For LuB2 (P6/mmm), we search for the share of Lu replaced by Hf that gives a volume per atom of 10.919 Å³ within 0.060 Å³, using PBEsol in GPAW. The data set contains runs at 0, 33.3, 66.7 and 100 % only.

A first run at 66.7 % returns 10.088 Å³. The value lies below the target. A single run cannot tell the direction, so we try 0 % next and obtain 10.888 Å³. This value falls within the tolerance of the target, so the search ends here after two runs.